### A screen of crystals that contain lead by minimum direct gap

Which of 15 crystals that contain lead has a minimum direct gap of 2.15 eV, within 0.10 eV? The minimum direct gap was calculated for one candidate at a time with r2SCAN in VASP 6.6.1. The formation energy of each candidate is known from earlier calculations and is listed in the table below.

```
candidate            formation energy (eV/atom)
WPbO4 (P2_13)                           -2.0522
CsPbIBr2 (Amm2)                         -1.4993
Ti2SnPbO6 (P4mm)                        -2.5444
CaHf2PbO6 (I-42m)                       -3.2691
WPbO4 (I4_1/a)                          -2.0889
HgPb2B2O6 (R-3m)                        -1.6643
ScNbPb2O6 (Amm2)                        -2.5606
TiPbSO2 (P4/mmm)                        -1.9506
Ti3SnPb2O9 (P4/mmm)                     -2.5065
SrTi2PbO6 (Amm2)                        -3.0350
ZrHf2Pb3O9 (Cmmm)                       -2.7885
SnPb3Te4 (Pm-3m)                        -0.4422
SrSn2PbO6 (P4/mmm)                      -2.0309
SnPb4Se3S2 (R-3m)                       -0.6207
BaPbO3 (Imma)                           -1.9555
```

Among crystals that contain lead, a higher formation energy has in earlier results mostly gone together with a smaller minimum direct gap, and the search makes use of this.

1. For WPbO4 (P2_13), the first candidate, the calculated minimum direct gap is 4.87 eV.
2. To lower the result, a candidate with a higher formation energy is needed. SnPb4Se3S2, at -0.6207 eV/atom, gives 0.43 eV.
3. Linear estimate from the last two points: target at a formation energy of about -1.1752 eV/atom. Closest remaining candidate: CsPbIBr2, at -1.4993 eV/atom. Result: 1.79 eV.
4. The last two results define a straight line. It reaches the target at a formation energy of about -1.7319 eV/atom. Among those left, HgPb2B2O6 is closest, at -1.6643 eV/atom, and gives 2.16 eV.

Since the value is within the tolerance, this crystal is identified as the one sought, and no further candidates need to be examined.